Among 13 crystals of space group Cmmm, which one has a formation energy of −0.58 eV/atom, within 0.10 eV/atom? PBE calculations in VASP 6.6.1 are run for one candidate at a time.

Earlier calculations give the volume per atom of each candidate:

| candidate | volume per atom (Å³) |
|---|---|
| PrNiGe3 | 19.3 |
| Zr2HfSiO8 | 11.6 |
| La2AlNi9 | 14.5 |
| TiMo3 | 15.9 |
| Tb11Cr4In9 | 25.2 |
| VWO4 | 10.9 |
| Ti3WO8 | 11.0 |
| MoPbO4 | 15.0 |
| Sm11Mg9Fe4 | 25.7 |
| SnSiO4 | 10.2 |
| ErNiSn4 | 23.4 |
| TiAl8CuRh2 | 17.7 |
| YSc2AlN4 | 11.6 |

Trend for crystals of space group Cmmm: larger volume per atom, mostly higher formation energy. Used to guide the search.

The search starts with Ti3WO8. The result is −2.73 eV/atom.

That is too low. So the next candidate has a larger volume per atom: ErNiSn4, with 23.4 Å³. It gives −0.33 eV/atom.

That is too high. So the next candidate has a smaller volume per atom: PrNiGe3, with 19.3 Å³. It gives −0.59 eV/atom.

That matches −0.58 eV/atom. Search done after three runs.